# Identifying which of the crystals of space group Pm-3m meets a set Debye temperature

Calculations with PBE in VASP 6.6.1 were run on one candidate at a time to find which of 15 crystals of space group Pm-3m had a Debye temperature of 939 K, within 30 K. Earlier calculations had already given mean nearest-neighbour distance for every candidate. These values are listed below.

```
candidate  mean nearest-neighbour distance (Å)
Ge                                      2.7107
K8Se3S                                  3.2960
Ti3TlN                                  2.2803
Sn3PbTe4                                3.2219
Ag4BrCl3                                2.8346
Ca3ZnO4                                 2.3664
Cs3KCl4                                 3.4740
Sn4Se3S                                 3.0065
CeZr3O8                                 2.2416
ScAl3N4                                 2.1092
Ce3ZrO8                                 2.2866
Ti4C3N                                  2.1553
Cu4Br3Cl                                2.6730
Mg4Se3S                                 2.7190
Ba4SeO3                                 2.9770
```

Earlier results for crystals of space group Pm-3m showed that those with a larger mean nearest-neighbour distance mostly had a lower Debye temperature. This guided the choice of candidates.

Starting with Ti3TlN, the result was 292 K. The result was below the target, so the next candidate had a smaller mean nearest-neighbour distance. This was ScAl3N4 (2.1092 Å), which gave 1050 K. A straight line through the last two results put the target at a mean nearest-neighbour distance of about 2.1343 Å. Of the remaining candidates, Ti4C3N came nearest, with 2.1553 Å, and it gave 951 K. This crystal met the tolerance, and the search ended with it. In total, three runs were made.